This section looks for a crystal among 14 films that contain indium whose surface energy is 0.56 J/m², within 0.04 J/m². Candidates are calculated one after another with MACE-MPA-0+D3(BJ) in MACE 0.3.16.

From earlier calculations, the candidates have the following values of the mean nearest-neighbour distance.

| candidate | crystal structure | film | mean nearest-neighbour distance (Å) |
|---|---|---|---|
| In2AsP(11-20) | P3m1 | 6.4 Å | 2.56 |
| InSb(110) | zinc blende | 9.4 Å | 2.82 |
| AlInAs2(11-20) | R3m | 4.2 Å | 2.48 |
| Ga4InP5(11-20) | R3m | 5.9 Å | 2.35 |
| Ba3In2O6(101) | I4/mmm | 12.4 Å | 2.27 |
| InN(10-10) | wurtzite | 12.3 Å | 2.14 |
| GaIn2AsP2(010) | Imm2 | 12.3 Å | 2.45 |
| GaInN2(11-20) | R-3m | 9.4 Å | 2.02 |
| InCuO2(10-10) | R-3m | 4.8 Å | 1.90 |
| ScInCu2O4(010) | C2/m | 8.1 Å | 1.90 |
| In3AsPN(010) | Cm | 8.1 Å | 2.28 |
| AlGaInAs3(11-20) | P3m1 | 6.3 Å | 2.47 |
| GaIn2P3(010) | Imm2 | 18.2 Å | 2.44 |
| InSe(001) | Pnnm | 6.2 Å | 2.59 |

Earlier results for films that contain indium show that those with a larger mean nearest-neighbour distance mostly have a lower surface energy. This guides the choice of candidates.

Starting with GaIn2P3(010), the calculation gives 0.85 J/m². That is too high, so a crystal with a larger mean nearest-neighbour distance comes next: InSe(001), with 2.59 Å. It gives 0.65 J/m². The result exceeds the target. Moving to a larger mean nearest-neighbour distance, the next candidate is InSb(110) (2.82 Å), which gives 0.57 J/m². Here the search is complete. This is the crystal that matches 0.56 J/m².